The goal is a lattice parameter b of 5.8021 Å for NiAsP (Pca2_1), within 0.0100 Å. We vary the share of As replaced by Bi and calculate each setting with PET-OMat-S in UPET. Only 0, 25, 50, 75 and 100 % are available as settings for the runs.

We start at 100 % and get 5.8467 Å.

Our first run sits at an extreme setting, and its value comes out too high. Only settings on one side remain, so we try 50 % next, which gives 5.8032 Å.

That is close enough to the target of 5.8021 Å, and the search ends.